### Crystals that contain iron: picking a crystal by its maximum atomic spin moment

The task is to find, among 14 crystals that contain iron, one with a maximum atomic spin moment of 2.59 μB, to within 0.06 μB. Each candidate needs its own PBEsol calculation in GPAW with local orbitals. For each candidate we already know the density of states near the Fermi level from previous calculations, as the table shows.

```
candidate    structure  DOS within 0.2 eV of the Fermi level (states/eV per atom)
Fe2BiSbO6           R3                                                      0.426
SrHfFe4Ge4        C2/m                                                      0.646
Fe5Co3           Im-3m                                                      0.618
FeCo3       Cu3Au type                                                      1.229
FeCu2SnSe4       I-42m                                                      0.428
BiFeO3             R3c                                                      0.610
Fe5Co3            C2/m                                                      0.831
Fe2TeSe           Pmmn                                                      1.020
Fe3Sn         P6_3/mmc                                                      0.667
LiFeSe2       I4_1/amd                                                      1.048
Fe2BiPO6           R3m                                                      0.355
Fe3Sn            Fm-3m                                                      0.846
FeCo              Cmmm                                                      0.991
Fe3Cu3Sb2        P-4m2                                                      0.764
```

The choice follows a trend from earlier results for crystals that contain iron. Where the density of states near the Fermi level is higher, the maximum atomic spin moment is mostly smaller. The search begins with Fe3Sn (P6_3/mmc). The calculation yields a maximum atomic spin moment of 2.13 μB. Too low, so you choose FeCu2SnSe4, whose density of states near the Fermi level is lower at 0.428 states/eV per atom. The calculation gives 2.94 μB. A straight line through the two latest results reaches the target at a density of states near the Fermi level of about 0.531 states/eV per atom. The best match left is BiFeO3 (0.610 states/eV per atom), and it yields 2.72 μB. The result lies above the target. You move to a higher density of states near the Fermi level and pick SrHfFe4Ge4 (0.646 states/eV per atom), which yields 1.85 μB. The value is too low. Next is Fe5Co3 (Im-3m), whose density of states near the Fermi level of 0.618 states/eV per atom is lower, and the result is 2.58 μB. The value is close enough to 2.59 μB, so this crystal is the answer.